We calculate the elastic constant C13 of 8 crystals that contain indium one after another, with PET-OMAD-S+D3(BJ) in UPET, until one lands within 5.00 GPa of 145.53 GPa. From earlier calculations, the candidates have the following formation energies:

\begin{tabular}{lr}
\hline
candidate & formation energy (eV/atom) \\
\hline
Y2Al2In3N7 (R3m) & -0.8334 \\
GaInB2N4 (P-42m) & -0.4060 \\
InSb (wurtzite) & 0.0149 \\
Al2Ga5InS8 (P3m1) & -0.7529 \\
LuInN2 (I4\_1/amd) & -0.8525 \\
InAs (wurtzite) & -0.1231 \\
AlGaInP3 (P3m1) & -0.3294 \\
In5BiSb4 (R3m) & 0.0383 \\
\hline
\end{tabular}

Earlier results on crystals that contain indium guide the selection. Where the formation energy is higher, the elastic constant C13 is mostly lower. We start with AlGaInP3. Its elastic constant C13 comes out as 45.82 GPa. Since the value is too low, we choose LuInN2, whose formation energy is lower at −0.8525 eV/atom. Its result is 142.73 GPa. That is within the tolerance, so this crystal is the one sought. The search stops here.